# Setting the lattice parameter c of GaIn3N4 (Pm) by varying the share of N replaced by As

Our question concerns GaIn3N4 (Pm): which share of N replaced by As yields a lattice parameter c of 10.117 Å within 0.080 Å? We proceed by running PET-MAD-S 1.6 calculations in UPET. Since calculations could be done at 0, 25, 50, 87.5 and 100 % only, the question must be answered among these values.

We begin at 0 % and obtain 8.220 Å.
Too low at the outermost setting: the remaining candidates all lie on one side. Moving to 25 %, we obtain 8.926 Å.
A linear estimate based on the last two results gives about 67 %. The closest setting available is 50 %, and there the result is 9.109 Å.
Still short of the target, we push on to 87.5 %, where the result is 9.939 Å.
A straight line through the last two runs reaches the target at about 96 %. The nearest available setting is 100 %, which gives 10.139 Å.
This is within the tolerance, so the search ends here.